Which of the crystals of space group Pm that contain sulfur has the shear modulus we want

Which of these 14 crystals of space group Pm that contain sulfur has a shear modulus of 25.3 GPa, within 1.0 GPa? We find out by calculating shear modulus for one candidate after another with PBE+D3(BJ) in VASP 6.6.1.

Let's start from what we have: the formation energy of every candidate, known from earlier calculations.

| candidate | formation energy (eV/atom) |
|---|---|
| In4Se3S | -0.50 |
| W2Mo2SeS7 | -0.93 |
| Al4Te2SeS | -0.51 |
| ZrHfSe3S | -1.42 |
| Sb4TeSe3S2 | -0.27 |
| HfPtSe2S2 | -0.89 |
| TiPtSe2S2 | -0.79 |
| ZrHfSeS3 | -1.59 |
| Ga4Te2SeS | -0.45 |
| PtSnSeS3 | -0.48 |
| W3MoTe2S6 | -0.72 |
| ZrTiS6 | -1.25 |
| TaReS4 | -1.01 |
| In4Te2SeS | -0.37 |

Earlier results for crystals of space group Pm that contain sulfur show that those with a higher formation energy mostly have a lower shear modulus. We can use that to guide the choice. The first candidate is ZrHfSeS3, which gives 27.4 GPa. Since the result is above the target, we pick ZrHfSe3S with its higher formation energy of -1.42 eV/atom. That gives 26.7 GPa. The linear estimate from the last two results says formation energy should be about -1.08 eV/atom. We take TaReS4, with -1.01 eV/atom, the closest left, and get 44.7 GPa. So TaReS4 took us further from the target, even though formation energy said otherwise. Formation energy is only a rough guide, and the search continues. Since the result is above the target, we pick Sb4TeSe3S2 with its higher formation energy of -0.27 eV/atom. That gives 23.1 GPa. A straight line through the last two results puts the target at a formation energy of about -0.35 eV/atom. The closest remaining candidate is In4Te2SeS, at -0.37 eV/atom, and it gives 12.9 GPa. So In4Te2SeS took us further from the target, even though formation energy said otherwise. Formation energy is only a rough guide, and the search continues. Since the result is below the target, we pick HfPtSe2S2 with its lower formation energy of -0.89 eV/atom. That gives 25.0 GPa. So this is the crystal we were looking for.